For TaWAs2 (Pmm2), where does the density hit 12.96 g/cm³, to within 0.02 g/cm³, as we vary the biaxial strain in the (100) plane? We find out with PET-OMat-S in UPET 0.3.1. We're limited here, because the only settings available for a run are -3.6, -2.4, -1.2 and 0 %.

Beginning at 0 %, the result is 12.57 g/cm³. The value so far is too low, and since stretching a crystal usually lowers its density, the next setting to try is -1.2 %, which gives 12.72 g/cm³. From the last two runs, a straight line suggests about -3.1 %. So -3.6 % is next, being the nearest we have, and it comes out at 12.96 g/cm³. So we have hit the target of 12.96 g/cm³ within the tolerance, and it took three runs in total.